The aim is to find the biaxial strain in the (110) plane that brings the minimum direct gap of BN (zinc blende) to 10.413 eV, within a tolerance of 0.050 eV. The calculations are carried out with G0W0@PBE in VASP 6.6.1. Structural relaxation was carried out separately, with PBEsol, before the present calculations. Calculations could be carried out only at the following settings: 0, +1, +2 and +3 %.

Starting at 0 %, the calculation yielded 11.058 eV. Because the first run was made at the extreme setting and its result was too high, the search can proceed in one direction only. The run at +2 % followed and gave 10.393 eV.

The target is thus met within the tolerance, and the search concludes. Interpolation between the runs places exactly 10.413 eV near +1.94 %.